Dependence of the change in volume per atom of ZnCd3S4 (P-43m) on pressure

The pressure required for the change in volume per atom of ZnCd3S4 (P-43m) to reach −1.892 %, within a tolerance of 0.200 %, is located by a series of LDA runs in VASP. Runs could be performed at 1.5, 3, 4.5 and 6 GPa only.

A value of −5.337 % results from the initial calculation at 4.5 GPa. This falls short of the target, and with only one run available the direction of change is unknown. A run at 6 GPa gives −6.782 %.

From a straight line through the two most recent results, the target is expected at about 0.9 GPa. At 1.5 GPa, the nearest available setting, −1.961 % is obtained. The tolerance is therefore satisfied, and the search was completed after three runs.